**Selecting from point defects in crystals that contain magnesium by substitution energy**

For 11 point defects in crystals that contain magnesium, PBEsol calculations in Quantum ESPRESSO determine the substitution energy one crystal at a time until one matches 1.794 eV within 0.200 eV. The table below shows the change in volume per atom of each candidate, as found in earlier calculations.

| candidate | crystal structure | defect | change in volume (%) |
|---|---|---|---|
| Mg2Cd4TeSe5 | P3m1 | Al-doped, cell of 48 atoms | 0.031 |
| MgZn2O3 | P3m1 | Li-doped, cell of 36 atoms | -0.839 |
| MgZn3O4 | I-42m | Ni-doped, cell of 32 atoms | -0.177 |
| MgZnCdO3 | P3m1 | P-doped, cell of 24 atoms | 5.242 |
| MgO | rock salt | Na-doped, cell of 32 atoms | 1.609 |
| MgNi2Sb | Heusler | Pb-doped, cell of 32 atoms | 0.703 |
| MgVCrO4 | Imma | Pb-doped, cell of 28 atoms | 5.633 |
| MgZn2 | cubic Laves | Hf-doped, cell of 24 atoms | -0.093 |
| MgMnO2 | C2/m | Fe-doped, cell of 32 atoms | -0.680 |
| MgAl2C2 | P-3m1 | Sn-doped, cell of 30 atoms | 3.216 |
| Mg5ZnO6 | C2/m | P-doped, cell of 24 atoms | 8.350 |

This trend holds for point defects in crystals that contain magnesium in earlier results: as the change in volume per atom gets larger, the substitution energy mostly gets higher. It guides which candidate comes next.

1. We start with Hf-doped MgZn2, whose substitution energy comes out as -0.299 eV.
2. The result falls short of the target. We pick Sn-doped MgAl2C2, with a larger change in volume per atom of 3.216 %, and obtain 3.969 eV.
3. A linear estimate through the last two results gives a change in volume per atom of about 1.530 % for the target. Na-doped MgO, at 1.609 %, comes closest among those left and yields 4.647 eV.
4. The rule of thumb fails for Na-doped MgO, whose result moves away from the target. Other factors besides the change in volume per atom matter. To bring the value down, the next candidate is Al-doped Mg2Cd4TeSe5, with a smaller change in volume per atom of 0.031 %. It gives 1.791 eV.

This is the crystal the search looks for, so the search stops.